**Setting the density of AlInCu2O4 (P-3m1) through the pressure**

For AlInCu2O4 (P-3m1), a density of 5.891 g/cm³ is wanted, within 0.009 g/cm³. The pressure that gives it is found from SevenNet-l3i5+D3(BJ) calculations in SevenNet. Calculations can be carried out at 0, 1.5, 3 and 4.5 GPa, and at no other settings.

The starting point is 0 GPa. There, 5.827 g/cm³ is found. The present value is too low. The side to search is set by a known relation: pressure raises the density. Accordingly 1.5 GPa is used. It yields 5.889 g/cm³. The tolerance is met, so no further runs are needed.